Among 11 crystals that contain germanium, we look for one with a density of states near the Fermi level of 0.49 states/eV per atom within 0.02 states/eV per atom. PBEsol calculations in VASP handle one candidate after the other.

Earlier calculations supply these values of the volume per atom for the candidates:

```
candidate          volume per atom (Å³)
GeSn7 (Cm)                       33.209
WMoGe2 (P2_1)                    15.157
MnGe2 (I4/mcm)                   14.098
Ti2GeO3 (P-6m2)                  10.898
Ir6GeAs (R-3m)                   14.744
Ag4SiGeSb4 (Amm2)                23.157
NiGe (NiAs type)                 13.615
Ge5Sn2Pb (P3m1)                  27.605
NbMo3Si3Ge (Pm)                  15.095
GeSnPCl (R3m)                    22.635
PtIrGe2 (Pmc2_1)                 15.748
```

This trend holds for crystals that contain germanium in earlier results: as the volume per atom gets larger, the density of states near the Fermi level mostly gets lower. It guides which candidate comes next.

The first candidate is Ag4SiGeSb4, with a density of states near the Fermi level of 0.34 states/eV per atom. That is too low, so the next candidate has a smaller volume per atom: PtIrGe2, at 15.748 Å³. It gives 0.16 states/eV per atom. The result for PtIrGe2 moves away from the target, against the rule of thumb, so the volume per atom is not all that counts. Since the value is too low, we move to a smaller volume per atom and calculate Ti2GeO3 (10.898 Å³), which yields 0.66 states/eV per atom. A straight line through the last two results puts the target at a volume per atom of about 12.547 Å³. Among the remaining candidates, NiGe comes nearest (13.615 Å³), and it gives 0.48 states/eV per atom. This is the crystal the search looks for, so the search stops.